Runs with PBEsol in VASP determine at which share of Al replaced by In the mean nearest-neighbour distance of GaAlP2 (Pm) comes to 2.3956 Å, within 0.0030 Å. No settings other than 0, 25, 50, 75 and 100 % are available for runs.

At 25 % the result is 2.3666 Å. This is too low, and one run does not show which way to go. A second run at 0 % gives 2.3601 Å. Wrong direction. The next run, at 50 % on the other side, gives 2.3786 Å.

A linear estimate through the last two results gives about 96 %. Nearest available is 100 %: 2.4105 Å. A straight line through the last two runs reaches the target at about 77 %. The nearest available setting, 75 %, gives 2.3949 Å. That meets the target: 75 %, with 2.3949 Å.